Goal: a Fermi velocity of 3.610 ×10⁵ m/s for ZrMoN2 (P-3m1), within 0.020 ×10⁵ m/s, by varying the biaxial strain in the (0001) plane. All runs use PBE in Quantum ESPRESSO. Only the settings -4.5, -3, -1.5 and 0 % are available for runs.

A first run at 0 % yields 3.483 ×10⁵ m/s. The first run was made at an end of the range, and its value falls short of the target. This leaves settings on one side only, and -3 %, run next, gives 3.736 ×10⁵ m/s. The linear estimate from the last two runs is about -1.5 %. The next run uses the nearest available setting, -1.5 %, and gives 3.607 ×10⁵ m/s. That is close enough to 3.610 ×10⁵ m/s, and no further runs are made.